We look for the biaxial strain in the (0001) plane that gives GaBPN (P3m1) a density of 4.65 g/cm³, within 0.01 g/cm³. Each run is a PBEsol calculation in VASP 6.6.1. Runs were possible at a fixed set of settings only. These were -3.6, -2.4, -1.2 and 0 %.

We start at 0 %. The result is 4.45 g/cm³.

The current value is too low. Here the physics helps, since stretching a crystal usually lowers its density. The next setting is therefore -2.4 %. It gives 4.65 g/cm³. The target is reached, and the search ends after two runs.